### Matching a wanted density of states near the Fermi level within films that contain barium

Question: which of 11 films that contain barium has a density of states near the Fermi level of 0.699 states/eV per atom, within 0.020 states/eV per atom? The density of states near the Fermi level is calculated one candidate at a time with PBE in GPAW. Each candidate's mean nearest-neighbour distance is already known from earlier calculations, as listed below.

```
candidate        crystal structure                    film  mean nearest-neighbour distance (Å)
BaCa2Si3(100)                    –  8 Å, Ca at the surface                               2.8274
Ba2AlAs(010)                  Amm2                  12.7 Å                               3.0464
BaGaCu2(11-20)                R-3m                   8.7 Å                               2.6723
BaHfCCl(11-20)                 R3m                   5.4 Å                               2.3550
BaSn(001)                     Cmcm                   7.1 Å                               3.2960
BaAl4(100)                       –  9 Å, Al at the surface                               2.8622
BaScSiGe(010)                 Amm2                   6.4 Å                               2.7369
Ba2ScAsC(11-20)              P-6m2                   4.2 Å                               2.6642
BaZn2(001)                    Imma                   8.2 Å                               2.8211
Ba2SrHg3(110)                    –  8 Å, Ba at the surface                               3.4163
BaSi(100)                        –  8 Å, Ba at the surface                               2.9250
```

In earlier results for films that contain barium, mean nearest-neighbour distance and density of states near the Fermi level mostly rise together: a larger mean nearest-neighbour distance goes with a higher density of states near the Fermi level. The next candidate is chosen on that basis.

Run 1, BaZn2(001): 0.793 states/eV per atom.

Too high, so a crystal with a smaller mean nearest-neighbour distance is next: BaGaCu2(11-20) (mean nearest-neighbour distance 2.6723 Å). It gives 0.701 states/eV per atom.

This crystal matches the target within the tolerance, which ends the search after two runs.